The question is which of 12 point defects in crystals that contain selenium has a maximum gap near the Fermi level within 0.08 eV of 0.60 eV. PBEsol calculations in the unnamed code are done for one candidate at a time. The following table gives the distance to the site's neighbours of every candidate. These values come from earlier calculations.

| candidate | crystal structure | defect | mean distance to neighbours (Å) |
|---|---|---|---|
| Zn3Cd3TeSe5 | P3m1 | I-doped, cell of 36 atoms | 2.93 |
| K3NaSe2O8 | P-3m1 | Nb-doped, cell of 42 atoms | 1.84 |
| Zn3CdSeS3 | Cm | 8.33% P | 2.38 |
| MgBe4Se4S | Imm2 | Br-doped, cell of 50 atoms | 2.57 |
| MgCd2Se3 | Cmc2_1 | In-doped, cell of 24 atoms | 2.69 |
| Mg2Cd2Te3Se | C2 | Al-doped, cell of 32 atoms | 2.65 |
| Zn2CdSe3 | P6_3mc | Li-doped, cell of 36 atoms | 2.50 |
| In2TeSe | – | As-doped, sheet, cell of 36 atoms | 2.62 |
| MgPSe3 | – | 12.5% Si, sheet | 2.25 |
| GeSe | – | Sb-doped, sheet, cell of 32 atoms | 2.81 |
| Pb8Te4Se3S | C2/m | 12.5% Bi | 3.18 |
| MoSeS | – | P-doped, sheet, cell of 36 atoms | 2.38 |

Among point defects in crystals that contain selenium, a larger distance to the site's neighbours has mostly gone together with a smaller maximum gap near the Fermi level in earlier results, and the choice was made accordingly. Li-doped Zn2CdSe3 is calculated first. Its maximum gap near the Fermi level is 0.87 eV. Because the result is too high, As-doped In2TeSe is calculated next, as its distance to the site's neighbours of 2.62 Å is larger. It gives 1.09 eV. For As-doped In2TeSe, the result moved away from the target despite the rule of thumb. This indicates that distance to the site's neighbours alone is not decisive. Since the value is too high, the next candidate should have a larger distance to the site's neighbours. Sb-doped GeSe (2.81 Å) is chosen and gives 0.63 eV. The search ends here, as this crystal fits the target. In total, three runs were made.